Goal: find the biaxial strain in the (111) plane at which the band gap of Si3Ge4Sn (P-43m) reaches 0.168 eV, within 0.010 eV. Calculations with LDA in PySCF are used to answer this. The geometries used here come from an earlier relaxation with PBEsol. We can run at -2.25, -1.5, -0.75 and 0 %, with nothing in between.

Starting point 0 % yields 0.368 eV. With the starting run at the edge of the range and its value too high, all remaining candidates lie on one side. Result for -0.75 %: 0.332 eV. Going further in the same direction, to -1.5 %, gives 0.262 eV, since the last step did not go far enough. Fitting a straight line to the last pair of runs points to about -2.51 %. At -2.25 %, the nearest setting on offer, the result is 0.174 eV. This meets the tolerance. Search finished.

Runs so far, in chronological order:

```
strain (%),band gap (eV)
0,0.368
-0.75,0.332
-1.5,0.262
-2.25,0.174
```